**Search over pressure for the target mean nearest-neighbour distance of GaN (zinc blende)**

Runs with PBE in Quantum ESPRESSO 7.5 determine at which pressure the mean nearest-neighbour distance of GaN (zinc blende) equals 1.960 Å, within 0.001 Å. Our setup supports runs at 0, 1.5, 3 and 4.5 GPa only.

A first run at 1.5 GPa returns 1.966 Å. The current result is too high, and pressure usually brings the atoms closer together. The next run therefore uses 4.5 GPa and yields 1.955 Å. A straight line through the last two runs reaches the target at about 3.1 GPa. The nearest available setting is 3 GPa, which gives 1.960 Å. The run at 3 GPa gives 1.960 Å, which meets the target of 1.960 Å. The search takes three runs.